## Tuning the minimum direct gap of InClO (single layer) by biaxial strain in its plane

Aim: the biaxial strain in its plane that brings the minimum direct gap of InClO (single layer) to 4.143 eV, within 0.010 eV. Method: HSE06 in VASP 6.6.1. The geometries had been relaxed with PBE before I ran these calculations. The set of settings I can compute is fixed to -1.2, 0, +1.2 and +2.4 %, and no other setting can be checked.

My first calculation is at 0 %, with a result of 4.223 eV.

The value is too high, but I do not yet know the direction. At +1.2 %, I obtain 4.138 eV.

This is within the tolerance, so I stop here.